Target: a transverse speed of sound of 2.0 km/s, within 0.1 km/s, among 11 crystals that contain nickel. Candidates were calculated one by one with MACE-MPA-0 in MACE.

Earlier calculations give the volume per atom of each candidate:

| candidate | structure | volume per atom (Å³) |
|---|---|---|
| Cd3Ni2Pt2Sn3 | Pm | 19.5 |
| InNi2Cu | P4/mmm | 13.4 |
| NiPt5SiGe3 | Amm2 | 15.7 |
| Fe7Ni2 | P-31m | 11.7 |
| NiIrSn4 | P4/mmm | 21.3 |
| Li6NiPb2 | P-62m | 18.7 |
| NiAu2PdSn4 | P-3m1 | 21.3 |
| NiRu2 | P-62m | 13.0 |
| CoNiSi2Ge2 | R-3m | 14.3 |
| Ni6IrRuSi8 | Pm | 12.7 |
| CoNiRu2Si8 | C2/m | 14.1 |

For crystals that contain nickel, earlier results show that a larger volume per atom mostly goes with a lower transverse speed of sound. The choice of candidate follows this. Starting with NiIrSn4, we obtain 1.7 km/s. The result is below the target, so we moved to Li6NiPb2, whose volume per atom is smaller at 18.7 Å³. It gives 1.6 km/s. The result for Li6NiPb2 moved away from the target, against the rule of thumb, so the volume per atom is not all that counts. The search continues. Since the value falls short, we chose NiPt5SiGe3, with a smaller volume per atom of 15.7 Å³, and obtained 2.0 km/s. This is the crystal sought, so the search ends here.